Finding the biaxial strain in the (11-20) plane that gives SiGe (P-3m1) a chosen volume per atom

The aim is to find the biaxial strain in the (11-20) plane at which SiGe (P-3m1) has a volume per atom of 22.322 Å³, within 0.040 Å³. The runs were made with PBE in GPAW. For this question the available settings are 0, +0.8, +1.6 and +2.4 %. No other values can be computed.

The first run, at 0 %, gives 22.063 Å³.

Here the value is too low, and stretching a crystal usually gives it more volume. This points to +0.8 % as the next setting, which yields 22.344 Å³.

This meets the target of 22.322 Å³ within the tolerance, and no further runs are needed.